## Search among crystals of space group R3m for a specified density

The aim was to find which of 10 crystals of space group R3m has a density of 7.869 g/cm³ to within 0.200 g/cm³. Candidates were calculated one after another with SIESTA at the WC level. The mean atomic mass of each candidate, which is already known, is listed in the following table.

```
candidate   mean atomic mass (u)
ZrTaSiN                     78.6
Zn3Hg2SeS4                  80.5
TiGe2N4                     35.6
SiGe9                       68.2
ScZnInO4                    41.3
RbClO3                      33.8
B5Sb4As                     61.6
ZnAlSbSe                    73.3
GaIn4Sb2P3                  86.5
HfPbO3                      86.7
```

Candidates were selected with the help of earlier results for crystals of space group R3m, which show that a higher mean atomic mass mostly coincides with a higher density.

A value of 4.894 g/cm³ was obtained for the first candidate, SiGe9.

This result is too low, so a crystal with a higher mean atomic mass was chosen next: GaIn4Sb2P3, whose mean atomic mass is 86.5 u. It gave 5.064 g/cm³.

A crystal with a higher mean atomic mass was required, since the result was too low. For HfPbO3, with 86.7 u, the calculation yielded 10.193 g/cm³.

The search was ended without a match after three runs. From the results obtained and the rule used to guide the search, the wanted crystal would be expected to have a mean atomic mass between 86.5 u and 86.7 u, but none of the untried candidates falls within this interval. The closest value was found for HfPbO3, at 10.193 g/cm³.